Mg2FeH6 (Fm-3m): entropy at 298 K as controlled by pressure

The aim is to find the pressure at which Mg2FeH6 (Fm-3m) has an entropy at 298 K of 8.91 J/(K·mol of atoms) (tolerance 0.10 J/(K·mol of atoms)). Calculations were run with PBEsol in VASP. The available settings are limited to 0, 5, 10 and 20 GPa.

Starting at 0 GPa, the value obtained is 9.90 J/(K·mol of atoms). The first run used a setting at one end of the available range, and its value was too high. Only settings on one side therefore remain, and the next is 5 GPa, which gives 8.96 J/(K·mol of atoms). The value is accepted, being within the tolerance, and the search ends.